# Choosing the pressure that gives Cu2O (Pn-3m) a target band gap

Let us find the pressure at which Cu2O (Pn-3m) reaches a band gap of 1.02 eV, to within 0.01 eV. We try settings one at a time, calculating each with GPAW 26.7.0 at the r2SCAN level. Only the settings 0, 4, 8, 12 and 16 GPa are open to us, so we work with these.

Our first try is at 8 GPa, and it comes out at 0.90 eV. Since the result is too low and one point says nothing about the trend, we also try 16 GPa. This gives 1.02 eV. The run at 16 GPa gives 1.02 eV, which meets the target of 1.02 eV. In all, the search needed two runs.